# Matching a wanted minimum direct gap within crystals of four elements

The task is to find, among 9 crystals of four elements, a crystal whose minimum direct gap is 0.67 eV within 0.03 eV. Calculations with PBE+D2 in Quantum ESPRESSO 7.5 treat one candidate after another. All structures were taken after a relaxation with rev-vdW-DF2.

The candidates and their known mean atomic masses are as follows.

```
candidate    structure  mean atomic mass (u)
Ge2Sn2Te3Se         Pm                   106
AlGaBN3           P3m1                    25
GeSnPCl         Pmn2_1                    64
ScGe2SbTe5        P3m1                   106
CdSnP2S6           R-3                    49
AlInTeSe          P3m1                    87
Ge4TeSe2S           Pm                    76
ScGe2SbS5         P3m1                    52
GeSnTeSe            Pm                    99
```

Within crystals of four elements, earlier results link a higher mean atomic mass to a smaller minimum direct gap in most cases. This points the search to the next candidate. For GeSnTeSe, calculated first, the result is 0.57 eV. The result is below the target. We turn to AlInTeSe, whose mean atomic mass is lower at 87 u, and obtain 0.38 eV. For AlInTeSe the value went the wrong way, although the rule of thumb suggested otherwise. The mean atomic mass alone does not decide the outcome. Since the value falls short of the target, GeSnPCl follows, with a lower mean atomic mass of 64 u. It yields 1.21 eV. The last two results, joined by a straight line, reach the target at a mean atomic mass of about 79 u. Next comes Ge4TeSe2S, the closest left at 76 u, which gives 0.67 eV. That settles the search: this crystal is the one wanted.